Calculations with PBE, run in VASP, are used to locate the pressure at which the volume per atom of BaNi2As2 (I4/mmm) comes to 20.553 Å³, with a tolerance of 0.080 Å³. Calculations are available at 0, 1.5, 3 and 6 GPa and at no other settings.

We begin at 3 GPa, where the calculation yields 19.636 Å³.

So far the result is too low. It is known that pressure lowers the volume per atom, and this points the search toward 1.5 GPa. The value there is 20.049 Å³.

A straight line through the last two runs reaches the target at about −0.3 GPa. The nearest available setting is 0 GPa, which gives 20.507 Å³.

That is close enough to the target of 20.553 Å³, so no further run is needed.